We looked for the biaxial strain in the (001) plane at which PdPtSi (Pm) has a volume per atom of 14.172 Å³, to within 0.009 Å³, using PBEsol in VASP 6.6.1. The possible settings were 0, +0.75, +1.5 and +2.25 %, and runs were restricted to these.

At 0 %, the first calculation gave 14.108 Å³. Because stretching a crystal usually gives it more volume and the last result was too low, the next setting followed directly: +1.5 %. Its run gave 14.244 Å³. From a linear estimate through the last two runs, the target lay at about +0.71 %. We ran the nearest available setting, +0.75 %, and got 14.178 Å³. That result met the target of 14.172 Å³, and no further runs were made.